Which of 12 crystals that contain indium has a Debye temperature of 455 K within 10 K is determined by MACE-MPA-0 calculations in MACE 0.3.16, one candidate at a time.

The mean atomic mass of each candidate is already known:

```
candidate           structure  mean atomic mass (u)
AlIn4Sb2As3               R3m                    95
In4Au4Sn3Sb                Pm                   144
Sc3InB                  Pm-3m                    52
Al3Ga2InAs6              P31m                    65
Ga2InBiO6               P-3m1                    56
AlIn3SbAsP2                Cm                    79
Mg4InSb                  R-3m                    56
InCuGe2O6                  R3                    42
Al2InBAs4                  Cm                    60
ScInO3       cubic perovskite                    42
InCuAg2                  P3m1                    99
Hf5InN6                  C2/m                    91
```

Earlier results for crystals that contain indium show that those with a higher mean atomic mass mostly have a lower Debye temperature, which guides the choice.

Sc3InB comes first and gives 416 K.

The result is too low. Next is InCuGe2O6, whose mean atomic mass is lower (42 u), giving 449 K.

This lies within tolerance, so this crystal is the one sought.